This entry seeks a crystal with a shear modulus of 96.99 GPa, within 6.00 GPa, among 12 crystals that contain niobium. Each candidate is calculated in turn with PET-OMAD-S, using UPET 0.3.1. The formation energy of each candidate is known from earlier calculations and is listed below.

| candidate | formation energy (eV/atom) |
|---|---|
| Hf2NbCN2 (Imm2) | -1.4827 |
| TaNbCN (P31m) | -0.8506 |
| NbAlRh2 (P4/mmm) | -0.7652 |
| Ti2NbCN2 (P3m1) | -1.4713 |
| TiNb2Al (P4/mmm) | -0.0828 |
| TaNbCu6S8 (P-42m) | -0.6263 |
| TaNb3V2N6 (P-62m) | -1.3298 |
| Ti2NbRu3 (Cmmm) | -0.5581 |
| NbMoSi (Fmmm) | -0.4904 |
| TaNbMoP3 (P-6) | -0.9599 |
| TaNb2W3C5 (Cm) | -0.3111 |
| Hf2NbC2N (P3m1) | -1.1906 |

For crystals that contain niobium, earlier calculations indicate that the shear modulus is mostly lower where the formation energy is higher. The selection of candidates follows this trend.

For TaNbCu6S8, the first candidate, the shear modulus comes out at 25.01 GPa.

The result falls short of the target. The next candidate is therefore TaNb3V2N6, whose formation energy is lower at -1.3298 eV/atom, and it yields 203.78 GPa.

From the last two results, a linear estimate suggests a formation energy of about -0.9096 eV/atom. The remaining candidate nearest to this is TaNbMoP3 (-0.9599 eV/atom), giving 110.40 GPa.

The straight line through the two most recent results meets the target at a formation energy of about -0.9068 eV/atom. Nearest of the rest is TaNbCN, at -0.8506 eV/atom, with a result of 162.24 GPa.

The value for TaNbCN departs from the target rather than approaching it, so the formation energy is only a partial guide. With the result above the target, NbAlRh2 follows, having a formation energy of -0.7652 eV/atom, which is higher. Its result is 97.17 GPa.

The result falls within the tolerance of the target, so this is the crystal being sought.